## Finding the share of Si replaced by Sn that gives Si (I4/mmm) the mean nearest-neighbour distance I want

Which share of Si replaced by Sn brings the mean nearest-neighbour distance of Si (I4/mmm) to 2.429 Å, within 0.020 Å, can be answered with r2SCAN calculations in VASP, and that is what was done here. The choice is restricted to 0, 25, 50, 75 and 100 %, since those are the only settings at which runs can be made.

Starting at 100 %, the calculation yields 2.835 Å.

The first run used the setting at the very end of the range, and its result was too high, so the search continued with the settings on the only side left, beginning with 75 %. It gave 2.631 Å.

A straight line through the last two runs reaches the target at about 50 %. The nearest available setting is 50 %, which gives 2.482 Å.

Since the value moved the right way but fell short, 25 % comes next and gives 2.418 Å.

That meets the target within the tolerance, so we can stop here.

An interpolation between the calculated points places exactly 2.429 Å at about 29.3 %.